Among 15 crystals that contain lithium, one is sought whose band gap lies within 0.2 eV of 2.3 eV. Each candidate is calculated in turn with LDA (VWN) in FLEUR. Geometries were taken from a prior relaxation with PBEsol.

Known mean atomic mass of the candidates:

```
candidate          mean atomic mass (u)
LiBeP (P4/nmm)                       16
LiMgAgSn (F-43m)                     64
Li6SeS2 (I4/mmm)                     21
LiBr (rock salt)                     43
LiH (rock salt)                       4
Li2AlRh (F-43m)                      36
LiAg (CsCl type)                     57
RbLiSe (P4/nmm)                      57
KLiSe (P4/nmm)                       42
LiZn (Fd-3m)                         36
LiY2Al (Heusler)                     53
Li8HfO6 (R-3)                        22
LiTaS2 (P6_3/mmc)                    63
LiIr (WC type)                      100
Li3Au (Fm-3m)                        54
```

Earlier results for crystals that contain lithium show that those with a higher mean atomic mass mostly have a smaller band gap. This guides the choice of candidates.

1. The calculation of LiY2Al, as first candidate, yields 0.0 eV.
2. Since the value lies below the target, Li6SeS2 is chosen for its lower mean atomic mass of 21 u. Its result is 3.0 eV.
3. On a linear estimate the target corresponds to a mean atomic mass of about 28 u. Among those left, Li8HfO6 lies closest with 22 u. Its result is 5.3 eV.
4. The result for Li8HfO6 moved away from the target, contrary to the working rule, so the mean atomic mass is not all that counts. The search continues. Since the value lies above the target, KLiSe is chosen for its higher mean atomic mass of 42 u. Its result is 2.4 eV.

The crystal sought has thus been found, and the search is complete.